Among 15 crystals that contain potassium, we look for a mean nearest-neighbour distance of 2.3998 Å, within 0.0700 Å, by computing one candidate at a time with LDA in VASP 6.6.1. For every candidate, the mean atomic mass is already known and appears in the table below.

```
candidate         structure  mean atomic mass (u)
KZnF3      cubic perovskite                 32.29
KNa2BN2              I4/mmm                 20.65
KNO3                   Pnma                 20.22
KGaCuAs2              P-4m2                 64.44
K2TeCl6               Fm-3m                 46.50
K2PtSeS                Pmmn                 76.86
KZnCO3F               P-6m2                 26.21
RbKIBr                  R3m                 82.84
K2TaCl6               Fm-3m                 52.43
KLiNb2S6                R32                 42.42
KLiF2                P4/mmm                 21.01
RbKH4N2                  Pm                 19.58
K2Te           antifluorite                 68.60
KCu2BN2              I4/mmm                 34.17
CsK2Cl3                C2/m                 52.91
```

In earlier results for crystals that contain potassium, crystals with a higher mean atomic mass mostly show a larger mean nearest-neighbour distance. The search relies on this trend.

1. The first candidate is KCu2BN2, whose mean nearest-neighbour distance comes out at 1.8300 Å.
2. The result lies below the target, which points to CsK2Cl3 with its higher mean atomic mass of 52.91 u. It yields 3.1924 Å.
3. From a straight line through the two most recent results, the target corresponds to a mean atomic mass of about 42.01 u. The closest remaining crystal is KLiNb2S6 (42.42 u), with a result of 2.4574 Å.

The value matches the target of 2.3998 Å within the tolerance, so this crystal ends the search after three runs.